Calculations with LDA in FLEUR are used to find, among 9 crystals of space group R-3m that contain sulfur, one with a minimum direct gap of 2.854 eV within 0.100 eV. Each calculation treats a single candidate. Structural relaxation preceded the calculations and was carried out with PBE.

The candidates are listed below with their mean atomic mass, which is known beforehand.

```
candidate,mean atomic mass (u)
Pb2SeS,131.36
RbLuS2,81.14
Pb4SeS3,125.49
KLuS2,69.55
CsLuS2,93.00
Pb2TeS,143.51
Li4SeS,23.13
KYS2,48.03
Pb8TeSeS6,128.53
```

Among crystals of space group R-3m that contain sulfur, a higher mean atomic mass has mostly gone with a smaller minimum direct gap in earlier results, and the choice is made accordingly.

1. Starting with KLuS2, one obtains 2.971 eV.
2. Too high a result calls for a higher mean atomic mass. The candidate RbLuS2, at 81.14 u, gives 2.792 eV.

Since this crystal matches the target of 2.854 eV, the search concludes with it.